Target: a lattice parameter c of 3.0507 Å for ZrTi2 (P6/mmm), within 0.0030 Å. The share of Zr replaced by Y is varied. Runs use PET-OMat-S in UPET 0.3.1. Runs are available only at 0, 8.33, 16.67 and 25 %.

The search starts at 0 %. The result is 2.9978 Å. The first run used the setting at the end of the range, and its value was too low. Only settings on one side remain. The next run uses 8.33 % and gives 3.0153 Å. A straight line through the last two runs reaches the target at about 25.2 %. The nearest setting available is 25 %. It gives 3.0498 Å. This is within the tolerance. The search ends.

Each run from the text above is listed here in the order it was done.

```json
[
  {"share replaced (%)": 0, "c (Å)": 2.9978},
  {"share replaced (%)": 8.33, "c (Å)": 3.0153},
  {"share replaced (%)": 25, "c (Å)": 3.0498}
]
```